I search for the strain along [010] under uniaxial stress that brings the minimum direct gap of ZnAl6SnN8 (Pm) to 2.231 eV ± 0.010 eV, calculating with PBE in SIESTA 5.4.2. Available settings: -4.5, -3, -1.5 and 0 %. Calculations at other settings are not possible.

At 0 %, the result is 2.385 eV.

My first run used the setting at one end of the range, and its result came out too high. That leaves only settings on one side, so I ran −1.5 % next, which gives 2.316 eV.

Fitting a straight line to the last two runs, I expect the target near −3.3 %. The run at −3 %, the nearest option, gives 2.235 eV.

This result lies within the tolerance of the target, and I stop after three runs.